At which pressure does Si3C (P-4m2) have a lattice parameter a of 3.327 Å, to within 0.006 Å? We address this with PET-OMAD-S calculations in UPET. Calculations could be carried out at 0, 3, 6 and 9 GPa and at no other settings.

We begin at 0 GPa. The result is 3.397 Å.

The result so far is too high. It is known that pressure usually shortens the lattice parameters. The next run therefore uses 6 GPa. It gives 3.338 Å.

The last step went the right way but not far enough. The next run is at 9 GPa, further on. It gives 3.310 Å.

Neither 6 GPa nor 9 GPa gives a result within the tolerance. Their results lie on opposite sides of the target of 3.327 Å. The closest value is 3.338 Å, from 6 GPa. Linear interpolation between them gives approximately 7.2 GPa.